Search over the biaxial strain in the (001) plane for a target density of CoRhRu2 (Pmm2)

At which biaxial strain in the (001) plane does the density of CoRhRu2 (Pmm2) come to 11.519 g/cm³, within 0.020 g/cm³? This is determined with PET-OMat-S in UPET. No settings other than 0, +1, +2 and +3 % were considered in the runs.

Starting at +1 %, a value of 11.355 g/cm³ is obtained.

The result is too low, and stretching a crystal usually lowers its density. The next setting is therefore 0 %, for which 11.511 g/cm³ is obtained.

This result lies within the tolerance, so no further runs are made.